## Target volume per atom of K4Ag2BiSb (Amm2) and the corresponding share of K replaced by Cs

At what share of K replaced by Cs does K4Ag2BiSb (Amm2) have a volume per atom of 42.68 Å³, within 0.40 Å³? This is determined by calculation, using PBE in GPAW 26.7.0. Only the settings 0, 25, 50, 75 and 100 % are available for calculation.

We began at 25 %, which gives 38.35 Å³. The result falls short of the target, but one run cannot show the trend. A second run at 0 % gives 35.98 Å³. The last two runs, joined by a straight line, point to about 71 %. The run at 75 %, the nearest available, gives 42.80 Å³. That lies within tolerance, and no further runs are needed.